Which of 13 films with (100) faces has a net spin moment per atom of 1.268 μB, within 0.070 μB? We calculate the net spin moment per atom one candidate at a time with r2SCAN in the unnamed plane-wave code. Geometries were relaxed with PBEsol before the runs reported here.

Known values of the density of states near the Fermi level, taken from earlier calculations, are given for all candidates in the table.

| candidate | crystal structure | film | DOS within 0.2 eV of the Fermi level (states/eV per atom) |
|---|---|---|---|
| MnFe5(100) | P2/m | 7.2 Å | 0.758 |
| CoCu2(100) | C2/m | 12.2 Å | 0.612 |
| Ti2Nb2SO7(100) | – | 13 Å, S at the surface | 0.357 |
| Ni5Pd(100) | C2/m | 3.8 Å | 1.044 |
| LaYMn2As2(100) | – | 8 Å, Y at the surface | 0.856 |
| Co3Ru3Si3Ge2Pb(100) | – | 14 Å, Pb at the surface | 0.469 |
| YMn2GeC(100) | Cmcm | 7.4 Å | 0.495 |
| CsCuBrCl2(100) | Cmcm | 14.5 Å | 0.383 |
| FeCoNi(100) | I4mm | 6.1 Å | 0.756 |
| Th2Co3RuAs4(100) | – | 8 Å, Ru at the surface | 0.543 |
| MnFeB2(100) | – | 7 Å, Fe at the surface | 0.511 |
| Fe3Co4Ni6Cu2(100) | – | 11 Å, Cu at the surface | 0.807 |
| Mn2PtRuP2(100) | Pmn2_1 | 5.4 Å | 0.562 |

Among films with (100) faces, a higher density of states near the Fermi level has mostly gone with a larger net spin moment per atom in earlier results, and the search uses this as a guide.

Starting from CoCu2(100), the calculated net spin moment per atom is 0.591 μB.

Too low. Moving to a higher density of states near the Fermi level, we try Fe3Co4Ni6Cu2(100) (0.807 states/eV per atom) and get 1.308 μB.

This crystal is the one sought, so the search ends after two runs.